I need the biaxial strain in the (001) plane at which RbMnCuS2 (I-4m2) has a mean nearest-neighbour distance of 2.629 Å, with a tolerance of 0.001 Å. To find it I ran CHGNet 0.3.0 calculations in the chgnet package at several settings. Only the following settings can be run: -4.5, -3, -1.5 and 0 %.

At 0 % the result is 2.636 Å. Status: the value is too high. From physics, stretching a crystal usually moves its atoms apart. I therefore ran -3 % next, which returned 2.624 Å. The straight line through the last two results meets the target at about -1.8 %. At -1.5 %, the closest setting, the result is 2.628 Å. The result is within tolerance of the target, so no further runs are needed. Total: three runs.